The aim is a mean nearest-neighbour distance of 2.5064 Å for Ga3InSbAs3 (Cm), within 0.0008 Å, and the strain along [001] under uniaxial stress needed for it is determined by calculation (LDA, SIESTA). The runs are limited to 0, +1.5, +3 and +4.5 %, and no other settings can be calculated.

A first run was made at +1.5 %, giving 2.4952 Å. Because stretching a crystal usually moves its atoms apart, a value that is too low indicates on which side the next setting should lie. The run is therefore made with +3 %. It gives 2.5007 Å. Drawing a straight line through the last two results gives about +4.6 % for the target. At +4.5 %, the nearest setting available, 2.5063 Å was found. The tolerance is met, so the search is ended here.